This section describes a search among 8 crystals of two elements for a density of 14.9 g/cm³ (tolerance 0.5 g/cm³). Candidates were calculated sequentially with PBE in the unnamed plane-wave code. Known values of mean atomic mass for the candidates are collected in the table below.

```
candidate  structure  mean atomic mass (u)
PtGe       CsCl type                   134
TiC            Pm-3m                    30
Ta2Mo         I4/mmm                   153
GaAs            Pmma                    72
Ca4B3           P4mm                    28
Ru2C5          P-3m1                    37
BeH2              P2                     4
Sn2Te         P6/mmm                   122
```

Among crystals of two elements, a higher mean atomic mass has in earlier results mostly gone with a higher density. The selection of candidates was guided accordingly.

The calculation for GaAs, the first candidate, gives 5.9 g/cm³. This is too low, so a crystal with a higher mean atomic mass was chosen next: Ta2Mo, with a mean atomic mass of 153 u. It gives 14.6 g/cm³. Its value matches the target of 14.9 g/cm³ within the tolerance, so this is the crystal being looked for.